### AlGa2InSb4 (R3m): finding the thickness of a film with (11-20) faces for a given ionisation energy

The ionisation energy of AlGa2InSb4 (R3m) is to be brought to 4.666 eV, within 0.020 eV, by choosing the thickness of a film with (11-20) faces. Each run is a PBE calculation in CP2K 2026.2. All structures were first relaxed using r2SCAN. The available settings are 4.4, 6.6, 8.8 and 11 Å. Runs cannot be performed anywhere else.

Starting at 4.4 Å, the calculation gives 4.861 eV. The first run, at the outermost setting, gave a value that is too high. With that, the search can only move in one direction. Next comes 8.8 Å, with a result of 4.584 eV. With the target between the values at 4.4 Å and 8.8 Å, we take 6.6 Å and find 4.653 eV. That lies within the tolerance, and the search is complete after three runs.